Search among 10 crystals of space group R3m that contain fluorine for a mean nearest-neighbour distance of 2.80 Å, within 0.02 Å. Each candidate is calculated separately with PBE, using CP2K 2026.2. Known in advance for every candidate: the mean atomic mass.

```
candidate     mean atomic mass (u)
BaSnO2F2                        54
BaZrO2F2                        50
LiCuBrF                         42
Cs2GaTlCl3F3                    70
CaHfO2F2                        48
BaHfO2F2                        64
HfZnO2F2                        52
Cs2GaTlI3F3                     98
SrHfO2F2                        56
Cs2GaTlBr3F3                    84
```

Earlier results for crystals of space group R3m that contain fluorine show that those with a higher mean atomic mass mostly have a larger mean nearest-neighbour distance. This guides the choice of the next candidate.

We start with Cs2GaTlCl3F3. The result is 2.63 Å. The last result is too low, so the next candidate has a higher mean atomic mass: Cs2GaTlBr3F3, with 84 u. It gives 2.69 Å. To raise the result, Cs2GaTlI3F3 is taken next, with a higher mean atomic mass of 98 u. It gives 2.81 Å. This crystal meets the target 2.80 Å within the tolerance, so it is the one sought. The search ends after three runs.